At what biaxial strain in the (001) plane does the Fermi velocity of LiInTeO (Pmm2) come to 4.945 ×10⁵ m/s, to within 0.009 ×10⁵ m/s? I looked for it with PBEsol, run in CP2K. The runs are limited to -2.25, -1.5, -0.75 and 0 %.

Starting at 0 %, I got 4.828 ×10⁵ m/s.

Since the first run already used a setting at the end of the range, there was nowhere to go but back. Its value had been too low. I moved to -0.75 %. That run gives 4.950 ×10⁵ m/s.

This is close enough to 4.945 ×10⁵ m/s. The search ends after two runs.